Using PBEsol in VASP 6.6.1, we seek the pressure for which the volume per atom of LaLuAl2O6 (P-3m1) comes to 11.283 Å³, allowing a tolerance of 0.050 Å³. Runs were possible at 0, 5, 10, 15 and 20 GPa and at no other settings, which limits the question to these points.

At 10 GPa, the initial run gives 11.671 Å³. The value so far was too high. Because pressure lowers the volume per atom, the next run used 20 GPa, which gave 11.174 Å³.

The results at 10 GPa and 20 GPa enclose the target, so 15 GPa, between them, is tried next. It yields 11.410 Å³. Neither 15 GPa nor 20 GPa meets the target within the tolerance, even though these neighbouring settings give results on either side of 11.283 Å³. The smaller deviation belongs to 20 GPa, which gives 11.174 Å³, while a straight line between the two results reaches the target near 17.7 GPa.